### The maximum zone-centre phonon frequency without LO shift of crystals that contain tin: a screening

We search 14 crystals that contain tin for one whose maximum zone-centre phonon frequency without LO shift equals 698 cm⁻¹ within 30 cm⁻¹. Each candidate in turn gets a calculation with PBEsol in VASP.

The table below lists the mean nearest-neighbour distance of every candidate, taken from earlier calculations.

| candidate | structure | mean nearest-neighbour distance (Å) |
|---|---|---|
| Sn2NCl | P-4m2 | 2.365 |
| BeSnPbSe3 | P3m1 | 2.601 |
| AuPdSnSb | P3m1 | 2.752 |
| Al2CdSnSb4 | Cm | 2.698 |
| SrMg2InSn | I4mm | 2.996 |
| ZnSnO3 | Amm2 | 1.971 |
| OsSnSe | Pmn2_1 | 2.498 |
| Si2GeSnO8 | Imm2 | 1.807 |
| Sn3Te2Se | I4/mmm | 3.028 |
| Ca2TiSnO6 | I4/m | 2.051 |
| Sr2HfSnO6 | I4/m | 2.164 |
| Cd3SnTe4 | P4/mmm | 2.991 |
| ScPd2Sn | Heusler | 2.813 |
| SrSn2P2 | P-3m1 | 2.752 |

The choice follows a trend from earlier results for crystals that contain tin: those with a larger mean nearest-neighbour distance mostly have a lower maximum zone-centre phonon frequency without LO shift.

The first candidate, OsSnSe, gives 278 cm⁻¹. Since the value is too low, we choose ZnSnO3, with a smaller mean nearest-neighbour distance of 1.971 Å. The calculation gives 717 cm⁻¹. This value meets the target of 698 cm⁻¹, so the search has found its crystal.